Which of the 14 films with (11-20) faces has a surface energy of 1.72 J/m², give or take 0.06 J/m²? I checked one candidate at a time with r2SCAN calculations in VASP 6.6.1. Here is the mean nearest-neighbour distance for each candidate, taken from earlier calculations:

\begin{tabular}{lrrr}
\hline
candidate & crystal structure & film & mean nearest-neighbour distance (Å) \\
\hline
GaInAsN(11-20) & P3m1 & 3.8 Å & 2.031 \\
Cd2PI(11-20) & P3m1 & 4.3 Å & 2.554 \\
Al3Ga2As5(11-20) & R3m & 6.0 Å & 2.437 \\
NaTaN2(11-20) & R-3m & 9.3 Å & 2.082 \\
GaIn2Sb2As(11-20) & P3m1 & 4.4 Å & 2.612 \\
CdHg2Te3(11-20) & P3m1 & 9.2 Å & 2.778 \\
InAgSn(11-20) & P3m1 & 3.5 Å & 2.733 \\
HfNbC2(11-20) & P-6m2 & 8.0 Å & 2.168 \\
MgZnTe2(11-20) & R3m & 6.6 Å & 2.643 \\
CoNiSi4(11-20) & R-3m & 7.5 Å & 2.298 \\
AlInAs2(11-20) & P3m1 & 6.2 Å & 2.485 \\
Al2SbP(11-20) & R3m & 16.6 Å & 2.433 \\
GaInAs2(11-20) & P3m1 & 6.2 Å & 2.487 \\
AlCu(11-20) & WC type & 6.9 Å & 2.480 \\
\hline
\end{tabular}

To choose, I relied on what earlier results show for films with (11-20) faces: where the mean nearest-neighbour distance is larger, the surface energy is mostly lower.

Cd2PI(11-20) came first and gave 0.22 J/m². Too low, so I picked HfNbC2(11-20), whose mean nearest-neighbour distance of 2.168 Å is smaller. Its result was 3.50 J/m². Going by a straight line through the last two results, a mean nearest-neighbour distance of about 2.377 Å should hit the target. That made Al2SbP(11-20), with 2.433 Å, the next choice, and it gave 0.62 J/m². The last two results, joined by a straight line, point to a mean nearest-neighbour distance of about 2.332 Å. Among those left, CoNiSi4(11-20) is closest with 2.298 Å. Its result was 1.71 J/m². Since this is within the tolerance, this crystal is the answer, found after four runs.